This memo records a search for the biaxial strain in the (100) plane at which SrAl4 (I4/mmm) reaches a maximum zone-centre phonon frequency without LO shift of 360 cm⁻¹, give or take 1 cm⁻¹. All runs use r2SCAN in VASP 6.6.1. I can run the calculation at -0.8, 0, +0.8 and +1.6 % and at no other setting.

My first setting was 0 %, which gives 370 cm⁻¹. Too high. A single run gives no direction, so I added a run at +1.6 % and got 350 cm⁻¹. From the last two runs, a linear estimate points to about +0.80 %, so I chose +0.8 % as the nearest available setting. It gives 360 cm⁻¹. That meets the target within tolerance. I ended the search after three runs.